Goal: a density of 12.06 g/cm³ for NiAuSn (I4/mmm), within 0.01 g/cm³, by tuning the strain along [100] under uniaxial stress. Calculations: r2SCAN in the unnamed code. My runs have to be done at one of -1.5, -0.75, 0, +0.75 and +1.5 %.

I started at 0 % and got 12.00 g/cm³. So far the result is too low. I know that stretching a crystal usually lowers its density, so the next setting to try was -0.75 %. It gave 12.03 g/cm³. By a straight line through the last two results, the target lies at about -1.50 %. I ran the nearest setting, -1.5 %, and got 12.06 g/cm³. This one is within tolerance: 12.06 g/cm³ at -1.5 %, after three runs.